Which share of Se replaced by S gives LiIn2BiSe2 (I-4m2) a density of 5.553 g/cm³? The tolerance is 0.020 g/cm³. Runs with r2SCAN in the unnamed plane-wave code settle this. Each run must use one of the settings 0, 25, 50, 75 and 100 %.

The first run, at 100 %, gives 5.166 g/cm³. The opening run used the extreme setting at one end. Its value lay below the target. The remaining candidates all lie on one side of it. Of these, 75 % comes next. It yields 5.271 g/cm³. The last two runs define a straight line. It meets the target at about 8 %. At 0 %, the nearest setting, the value is 5.555 g/cm³. This value counts as a match for the target of 5.553 g/cm³. The search ends here.